The question addressed was at what biaxial strain in the (001) plane the in-plane stress of C (diamond) would be 11.38 GPa, with a tolerance of 2.00 GPa. It was answered by a series of GFN1-xTB calculations in tblite 0.8.0. Runs were possible only at the following settings: -2, -1, +1 and +2 %.

The first run, at -1 %, gave -12.44 GPa.
The current value was too low, and because more stretching needs more tensile stress, the search turned to the side this implied. At +2 % the result was 22.50 GPa.
Drawing a straight line through the two most recent results gave an estimate of about +1.0 %. At +1 %, the nearest setting available, the value was 11.61 GPa.
As this was within the tolerance, the search stopped at that point.